Task: find which of 9 crystals that contain germanium had a density of 6.076 g/cm³, within 0.300 g/cm³. The density was calculated with LDA in VASP, one candidate at a time.

The table gives the known mean atomic mass of every candidate.

```
candidate   structure  mean atomic mass (u)
Si3GeO8           R3m                    24
Pt8Si5Ge3          Pm                   120
Ge3Sn             R3m                    84
Si5Ge           I-4m2                    36
Pd4Ge2SnPb         Cc                   112
GeTeO4           Cmmm                    44
Mo2GeC           P3m1                    69
Ge7C               R3                    65
GePbO4           Cmmm                    57
```

Guide for the choice: in earlier results for crystals that contain germanium, those with a higher mean atomic mass mostly also had a higher density.

The search began with GePbO4. Result: 8.322 g/cm³. Since the value was too high, the next candidate needed a lower mean atomic mass. Si5Ge, at 36 u, was run and gave 2.914 g/cm³. The last two results, joined by a straight line, placed the target near a mean atomic mass of 48 u. The nearest candidate left, GeTeO4 at 44 u, was run next and gave 6.280 g/cm³. The value fell within the tolerance, so the search ended with this crystal.